### Crystals that contain gallium screened for a wanted formation energy

Which of 11 crystals that contain gallium has a formation energy of −0.8158 eV/atom, within 0.0300 eV/atom? We calculated the formation energy with PET-MAD-S 1.6+D3(BJ) in UPET 0.3.1, one candidate at a time.

Earlier calculations give the mean nearest-neighbour distance of every candidate. These values are listed below.

| candidate | structure | mean nearest-neighbour distance (Å) |
|---|---|---|
| AlGa2Sb2As | Imm2 | 2.56 |
| Ga6Cu2AsP3Te4 | Fmm2 | 2.44 |
| YAl2Ga4InN8 | Pm | 1.94 |
| GaInAsP | Pmc2_1 | 2.43 |
| YSc4Al4GaN10 | C2 | 2.08 |
| Ga12Te9SeS2 | P31m | 2.51 |
| Ga3Sb2As | Imm2 | 2.52 |
| GaInHgTe4 | Aem2 | 2.69 |
| Ga2PN | Pmc2_1 | 2.07 |
| Al4GaAsP4 | R3m | 2.36 |
| AlGa2Sb3 | Cc | 2.65 |

We guided the choice by a trend seen in earlier results for crystals that contain gallium. Those with a larger mean nearest-neighbour distance mostly show a higher formation energy. The first candidate is GaInHgTe4. Its formation energy is −0.3761 eV/atom. To lower the result, we chose GaInAsP, whose mean nearest-neighbour distance is smaller (2.43 Å). This gives −0.4031 eV/atom. The value is too high. The next candidate, YSc4Al4GaN10, has a smaller mean nearest-neighbour distance of 2.08 Å and gives −1.6748 eV/atom. A straight line through the last two results puts the target at a mean nearest-neighbour distance of about 2.32 Å. Of the remaining candidates, Al4GaAsP4 comes nearest (2.36 Å). It gives −0.6481 eV/atom. The search ends here with no result. The mean nearest-neighbour distance sought lies between 2.08 Å and 2.36 Å, as follows from the computed values and the search rule. None of the uncomputed candidates falls in this window. The closest result remains that of Al4GaAsP4, at −0.6481 eV/atom, against a target of −0.8158 eV/atom.